Question: at which share of Ge replaced by Si does the volume per atom of PdWGe (P-62m) reach 14.2 Å³, within 0.1 Å³? Calculations with PBEsol in GPAW are used to answer it. For this search, runs are limited to 0, 33.3, 66.7 and 100 %.

The first run, at 33.3 %, gives 14.8 Å³.

The value is too high. With a single run the direction is unknown, so a second run follows at 100 %, giving 14.2 Å³.

This is within the tolerance of the target, and the search stops after two runs.